We look for the biaxial strain in the (111) plane that brings the volume per atom of PtMo3 (Pm-3n) to 15.712 Å³ (tolerance 0.010 Å³), calculating with PBE in Quantum ESPRESSO 7.5. The calculations can be run at -1, 0, +1 and +2 % and at no other settings.

The first run, at −1 %, gives 15.628 Å³.

Stretching a crystal usually gives it more volume. With the value so far too low, the search continues at +1 %, which yields 15.805 Å³.

A linear estimate from the last two points puts the target near −0.1 %. We run at 0 %, the closest setting, and get 15.713 Å³.

With this result inside the tolerance, the search is complete.